At which strain along [001] under uniaxial stress does the mean nearest-neighbour distance of Al2GaInSb4 (Cm) reach 2.6743 Å, within 0.0004 Å? Calculations with PBEsol in VASP are used to answer this question. Calculations are available only at the following settings: -1, -0.5, 0, +0.5 and +1 %.

A first calculation at +1 % yields 2.6761 Å. It is well established that stretching a crystal usually moves its atoms apart. As the current result was too high, the setting 0 % was the sensible next choice, and it returned 2.6724 Å. A straight line through the previous two results meets the target at approximately +0.51 %. Running at the nearest available setting, +0.5 %, gives 2.6743 Å. The value is acceptably close to 2.6743 Å, and no further runs are required.

The following table summarises each of these runs in turn, from the first to the last.

```
strain (%)  mean nearest-neighbour distance (Å)
1                                        2.6761
0                                        2.6724
0.5                                      2.6743
```